# Candidates from crystals that contain vanadium for a given Debye temperature

Goal: among 11 crystals that contain vanadium, find one with a Debye temperature of 217.7 K (tolerance 20.0 K). Each candidate is calculated separately in the unnamed plane-wave code at the PBEsol level. For each candidate the table gives the mean atomic mass, which is known beforehand.

| candidate | mean atomic mass (u) |
|---|---|
| NbVPC (R3m) | 46.71 |
| HfVWC2 (R3m) | 87.46 |
| VCrB4 (Pmma) | 24.36 |
| Ta2V2CN (P3m1) | 81.63 |
| VSnO4 (P-42_1m) | 38.94 |
| VW2CN2 (Amm2) | 76.44 |
| V2ZnAl5 (Cmmm) | 37.77 |
| VFeBi (half-Heusler) | 105.26 |
| KV2O5 (Pmmn) | 27.62 |
| VO (Pm-3m) | 33.47 |
| VMo4Si2Ge (I4/mcm) | 70.44 |

Among crystals that contain vanadium, a higher mean atomic mass mostly goes with a lower Debye temperature, according to earlier results. The choice follows this.

For VW2CN2, taken first, the Debye temperature is 675.8 K. Since the value is too high, a crystal with a higher mean atomic mass is chosen next. This is VFeBi, with 105.26 u, and it gives 219.6 K. This is the crystal that was looked for, so the search stops here.